# Finding the thickness of a film with (100) faces that gives CaLi2GeO4 (I-42m) the wanted mean nearest-neighbour distance

For CaLi2GeO4 (I-42m), I'm looking for the thickness of a film with (100) faces that gives a mean nearest-neighbour distance of 1.838 Å ± 0.001 Å, using rigid-ion Morse in LAMMPS. Calculations were possible at 5.1, 7.7, 10.3 and 12.8 Å, and at no other settings.

The first calculation, at 12.8 Å, gives 1.856 Å. The value from the first run is too high, and that run used the end setting of the range. So the only settings worth trying are on the opposite side. With 7.7 Å the result is 1.849 Å. Right direction, not far enough yet. Going on to 5.1 Å gives 1.838 Å. That is within the tolerance, so the search stops here.